The task is to set the strain along [0001] under uniaxial stress so that the uniaxial stress of VInC2 (P3m1) is 2.60 GPa, give or take 0.30 GPa. We use PET-MAD-S 1.6 calculations in UPET. The runs are limited to -2, -1, +1 and +2 %.

We start at +1 %. The result is 1.63 GPa.

It is known that more stretching needs more tensile stress. The current value is too low, so the next setting was +2 %. This run gave 3.30 GPa.

Between +1 % and +2 % there is no other setting. The target of 2.60 GPa lies between their results, but neither is within the tolerance. The closest is +2 %, with 3.30 GPa. A linear estimate gives about +1.6 %.